We seek the pressure at which Si2Sn3Pb3 (Pmm2) attains a lattice parameter b of 4.4724 Å to within 0.0030 Å, determining it through PBEsol calculations in Quantum ESPRESSO. Because runs can be performed only at 0, 0.5, 1 and 2 GPa, the discussion that follows is confined to these settings.

The first run, at 0 GPa, gives 4.5033 Å.
The result so far was too high, and since pressure usually shortens the lattice parameters, the next run used 0.5 GPa, which gave 4.4878 Å.
On a linear estimate the target lies at about 1.00 GPa, and at 1 GPa, the nearest setting available, one obtains 4.4730 Å.
As this result falls within the tolerance around the target of 4.4724 Å, the search stopped at this point.